The aim is a crystal among 12 crystals that contain aluminium whose minimum direct gap is 1.9 eV, within 0.2 eV. The minimum direct gap is obtained with r2SCAN+rVV10 in the unnamed code for one candidate after another. Geometries were taken from a prior relaxation with r2SCAN. Known values of the mean atomic mass for all candidates are given below.

```
candidate	structure	mean atomic mass (u)
Al5As2P2N	R3m	36
AlGaO3	Cc	29
AlIn2Cu3O6	C2/m	45
Al2Ga3Sb5	R3m	87
AlGa4As5	R3m	68
Al2Ga3N5	R3m	33
AlHO2	Pmn2_1	15
AlInP2	R3m	51
Al2GeO4F2	Pnma	25
AlAgO2	R-3m	42
Al2Ga2AsP3	Cm	45
AlGa4P5	R3m	46
```

The choice among crystals that contain aluminium is guided by earlier results. Within crystals that contain aluminium, a higher mean atomic mass mostly comes with a smaller minimum direct gap.

The first candidate is AlGa4As5, with a minimum direct gap of 1.1 eV. The target lies above this value, so AlGa4P5, at a lower mean atomic mass of 46 u, is calculated next: 2.2 eV. By a straight line through the two latest results, the target lies near a mean atomic mass of 52 u. The nearest remaining candidate is AlInP2, with 51 u, which gives 1.9 eV. The search ends with this crystal, which meets the target of 1.9 eV after three runs.